So for YFe5 (P6/mmm), we're looking for the biaxial strain in the (0001) plane where the net spin moment per atom comes out at 1.446 μB, within 0.005 μB. The runs are PBEsol, done in GPAW 26.7.0. We can't pick any setting we like. We can run at -1.2, 0, +1.2 and +2.4 %, and only there.

We start at 0 %. That gives 1.468 μB.

We're above the target. Which way to move? One run can't say. So we try +1.2 %, and get 1.496 μB.

The straight line through the last two results reaches the target near -0.9 %. So next is -1.2 %, the closest we have. That gives 1.443 μB.

Close enough to 1.446 μB. We can stop.